# Search among crystals that contain zirconium for a target effective electron mass

The question was which of 12 crystals that contain zirconium has an effective electron mass of 0.683 mₑ, within 0.020 mₑ. We calculated the effective electron mass for one candidate at a time with rev-vdW-DF2 in CP2K 2026.2.

Each candidate's band gap had been calculated earlier. These values are given below.

\begin{tabular}{lr}
\hline
candidate & band gap (eV) \\
\hline
ZrIN (R-3m) & 0.7 \\
Zr3HfO8 (Amm2) & 4.1 \\
ZrO2 (I4\_1/amd) & 3.8 \\
ZrPtSe2S2 (P2/m) & 0.4 \\
Zr2PtSnS8 (C2/m) & 0.4 \\
SrZrO3 (Imma) & 3.5 \\
LaZrNO2 (I2\_12\_12\_1) & 2.2 \\
Zr3SnO8 (Amm2) & 2.7 \\
SrZrO3 (Pnma) & 3.7 \\
ZrPtS4 (P2/m) & 0.6 \\
BaSrZrTiO6 (F-43m) & 2.3 \\
Zr3Hf2Se3S7 (P3m1) & 0.4 \\
\hline
\end{tabular}

Earlier results had shown that, for crystals that contain zirconium, the band gap and effective electron mass mostly rise together, a larger band gap going with a larger effective electron mass. This informed the choice.

We started with Zr2PtSnS8, which gave 0.410 mₑ.

The value was below the target. We moved to a larger band gap and took SrZrO3 (Imma) (3.5 eV), which gave 0.609 mₑ.

This was too low, so a crystal with a larger band gap came next: Zr3HfO8, whose band gap is 4.1 eV. It gave 0.838 mₑ.

The last two results, on a straight line, pointed to a band gap of about 3.7 eV. Among those left, SrZrO3 (Pnma) (3.7 eV) was nearest. Its result was 0.676 mₑ.

The result was within the tolerance, and the search ended with this crystal.